Among 9 films that contain tellurium, the aim was to find one with an electron affinity of 3.904 eV, within 0.030 eV. Each candidate was calculated separately with SCAN in VASP. Before these calculations, all structures had been relaxed with r2SCAN. The table below lists the band gap of each candidate, taken from earlier calculations.

```json
[
  {"candidate": "Cd2HgTeS2(11-20)", "crystal structure": "P3m1", "film": "4.3 Å", "band gap (eV)": 2.0},
  {"candidate": "Cs2TeI6(111)", "crystal structure": "Fm-3m", "film": "13.4 Å", "band gap (eV)": 1.7},
  {"candidate": "MgCdTe2(11-20)", "crystal structure": "R3m", "film": "11.4 Å", "band gap (eV)": 2.1},
  {"candidate": "Zn2TeS(11-20)", "crystal structure": "R3m", "film": "8.1 Å", "band gap (eV)": 2.2},
  {"candidate": "CdTe(11-20)", "crystal structure": "wurtzite", "film": "6.9 Å", "band gap (eV)": 2.1},
  {"candidate": "ZnHgTeSe(11-20)", "crystal structure": "P3m1", "film": "10.8 Å", "band gap (eV)": 1.0},
  {"candidate": "Cd2TeSe(11-20)", "crystal structure": "P3m1", "film": "8.9 Å", "band gap (eV)": 1.8},
  {"candidate": "BaTeO3(001)", "crystal structure": "P2_1/m", "film": "20.3 Å", "band gap (eV)": 3.0},
  {"candidate": "Ag4TeSe(010)", "crystal structure": "Pc", "film": "4.3 Å", "band gap (eV)": 1.5}
]
```

Since earlier results for films that contain tellurium mostly paired a larger band gap with a smaller electron affinity, this was used to decide which candidate to try.

The first calculation was for Zn2TeS(11-20), and the result was 3.473 eV. The value was too low. The next candidate therefore had a smaller band gap: Cd2TeSe(11-20), with 1.8 eV, which gave 4.006 eV. A linear estimate from the last two results placed the target at a band gap of about 1.9 eV. The nearest candidate left was Cd2HgTeS2(11-20) (2.0 eV), which gave 3.883 eV. This crystal was therefore the one sought, found after three runs.